# A search of crystals of three elements by estimated Vickers hardness

The goal is to find which of 10 crystals of three elements has an estimated Vickers hardness of 5.0 GPa, within 0.7 GPa. The estimated Vickers hardness is calculated with LDA in VASP, one candidate at a time.

The next table shows one value per candidate. It is the bulk modulus, taken from earlier calculations.

| candidate | structure | bulk modulus (GPa) |
|---|---|---|
| Ga3As2P | I-4m2 | 80 |
| Ga3As2P | Imm2 | 80 |
| GaAlSb2 | P-4m2 | 56 |
| GaIn2P3 | I-4m2 | 76 |
| Al3As2P | I-4m2 | 80 |
| B4As3N | P-43m | 178 |
| Ga4Sb3As | P-43m | 59 |
| GaBP2 | R3m | 117 |
| AlBN2 | R3m | 264 |
| InB3N4 | P-43m | 292 |

The choice of candidate follows earlier results. For crystals of three elements, the bulk modulus and the estimated Vickers hardness mostly rise together.

For the first run, I chose Ga3As2P (I-4m2). Its calculated estimated Vickers hardness is 7.4 GPa. The value lies above the target. A crystal with a lower bulk modulus is therefore next. This is GaAlSb2, at 56 GPa. The result is 4.7 GPa. The result lies within the tolerance. This crystal is the answer, found after two runs.